The task is to pick out, from 12 crystals of four elements, one with a band gap of 2.087 eV within 0.200 eV. The candidates are calculated singly with r2SCAN in GPAW 26.7.0. The mean atomic mass is already known for every candidate and is listed below.

```
candidate   structure  mean atomic mass (u)
SrHf2SnO6        Amm2                  65.9
Cs2SnPbCl6      Fm-3m                  80.4
CsRbBr2O6         R3m                  47.4
ZnHgSeS        P4/mmm                  94.3
Hf2TaNbC4        C2/m                  84.9
YVNi2Sn2          R3m                  82.4
HgPb3Se2S2         Cm                 130.5
KNaNiF6         F-43m                  26.1
Sn4PbTe4S      I4/mmm                 122.5
TaNbAl2O8        Cmmm                  38.0
Y2ScInN4         P4mm                  49.2
ZrHf2RuN4        Pmmm                  75.7
```

Previous calculations on crystals of four elements show a pattern: where the mean atomic mass is higher, the band gap is mostly smaller. This steers our choice. The first candidate is Hf2TaNbC4, and it gives 0.000 eV. The value is too low, so we went for TaNbAl2O8, which has a lower mean atomic mass of 38.0 u. It gives 2.054 eV. So this is the crystal we were looking for, and the search ends after two runs.